The entropy at 298 K across crystals that contain indium and the choice of a candidate

In this protocol the entropy at 298 K of 10 crystals that contain indium is calculated one crystal after the other with PET-OMAD-S in UPET 0.3.1 until one of them reaches 27.3 J/(K·mol of atoms) within 0.5 J/(K·mol of atoms). The table below gives the known mean atomic mass of all candidates.

| candidate | structure | mean atomic mass (u) |
|---|---|---|
| InSb | zinc blende | 118 |
| In4AsP3 | R3m | 78 |
| AlInP2 | P-4m2 | 51 |
| Li2InAu | F-43m | 81 |
| GaIn3As4 | P-4m2 | 89 |
| In3AsP2 | P3m1 | 80 |
| AlIn3As4 | I-42m | 84 |
| AlIn2P3 | Imm2 | 58 |
| GaIn3P4 | P-43m | 67 |
| InPt3 | Cu3Au type | 175 |

Since earlier results for crystals that contain indium show a higher entropy at 298 K mostly accompanying a higher mean atomic mass, this relation serves as a guide in the search.

We begin with In3AsP2, and the calculation gives 34.6 J/(K·mol of atoms). Because the last result is too high, we move to AlInP2, whose mean atomic mass of 51 u is lower. The calculation yields 27.2 J/(K·mol of atoms). This crystal thus meets the target within the tolerance, which concludes the search after two runs.